Problem: which of 14 crystals that contain indium has an effective electron mass of 0.07 mₑ, within 0.01 mₑ? The effective electron mass is calculated with r2SCAN in VASP, one candidate at a time. From earlier calculations, the minimum direct gap of every candidate is known. The values are:

| candidate | structure | minimum direct gap (eV) |
|---|---|---|
| AlIn7N8 | Cm | 0.5 |
| ZnGaIn3CdO8 | R3m | 1.8 |
| ZnAlInO4 | Imma | 2.8 |
| Al3Ga2InN6 | Cm | 2.5 |
| Ga3InN4 | R3m | 0.9 |
| V2GaInO8 | P-1 | 2.3 |
| InAsO4 | P3_121 | 3.2 |
| AlGaInP3 | P3m1 | 1.5 |
| YSc8Ga2InN12 | C2/m | 0.9 |
| Mg3Sc2Al3InO12 | Cm | 4.4 |
| In2O3 | Pbca | 1.7 |
| AlIn2AsP2 | I-4m2 | 1.4 |
| AlGa3InAs4P | Cm | 1.0 |
| LaLuIn2O6 | I-42m | 2.9 |

For crystals that contain indium, earlier results indicate that the effective electron mass is mostly larger where the minimum direct gap is larger. The choice of candidates follows this trend.

The search begins with AlGaInP3, which gives 0.14 mₑ.

Since the value exceeds the target, we move to a smaller minimum direct gap and take AlIn2AsP2, whose minimum direct gap is 1.4 eV. The result is 0.11 mₑ.

The value is above the target. The next candidate, AlGa3InAs4P, has a smaller minimum direct gap of 1.0 eV and yields 0.07 mₑ.

This is the crystal that was looked for. The search took three runs.